This search looks for the pressure at which CsCaF3 (cubic perovskite) has a mean nearest-neighbour distance of 2.40 Å, within 0.01 Å. Each run uses PET-OMat-S in UPET 0.3.1. Runs are available only at 0, 2, 4 and 6 GPa.

The search starts at 4 GPa. The result is 2.42 Å.

The last result was too high. The next setting was chosen on the side indicated by a known effect. That effect is that pressure usually brings the atoms closer together. With 6 GPa, the value is 2.40 Å. The search finished after two runs. The last result is within the tolerance.